Our goal here: a density of 6.521 g/cm³ for BaAgAs (P6_3/mmc), within 0.006 g/cm³, by choosing the right strain along [0001] under uniaxial stress. All runs are done with SevenNet-l3i5+D3(BJ) in SevenNet. The settings we are able to run are -1.5, -0.75, 0, +0.75 and +1.5 %, and no others.

Starting at 0 %, we obtain 6.474 g/cm³. A value that is too low has to be corrected, and because stretching a crystal usually lowers its density, the correction means going to -0.75 %. That run gives 6.505 g/cm³.

Still short of the target, though moving the right way. At -1.5 %, further along, the result is 6.536 g/cm³. Between -1.5 % and -0.75 % there is no further setting to try, and neither of them lands within the tolerance of the target. Of the two, -1.5 % comes closest with 6.536 g/cm³. If we draw a straight line between the results, 6.521 g/cm³ is reached at about -1.14 %.